Among 9 crystals of four elements, the one with an effective hole mass of 3.625 mₑ, within 0.070 mₑ, is sought. Candidates are calculated one after another with PBE, using CP2K 2026.2. The table below lists the minimum direct gap of each candidate as obtained in earlier calculations.

```
candidate,structure,minimum direct gap (eV)
KScTi2O6,I-42m,1.9
MgHfZnSe4,C2/m,1.2
LuScTa2O8,C2,3.9
YGa2InN4,P2/m,0.5
Mg2CdHgTe4,Cm,0.9
La2GaInO6,R-3,3.0
LuYGaN3,Imm2,1.4
SrLi2Nb2O7,I4/mmm,2.0
Mg2SiCO6,R32,4.5
```

Among crystals of four elements, earlier calculations indicate that those with a larger minimum direct gap generally also have a larger effective hole mass, and the selection was made on this basis. The first calculation, for LuYGaN3, yields an effective hole mass of 0.371 mₑ. The value falls short of the target. The next candidate therefore has a larger minimum direct gap: Mg2SiCO6, at 4.5 eV, which gives 3.582 mₑ. Its value lies within the tolerance, and it is thus the crystal sought.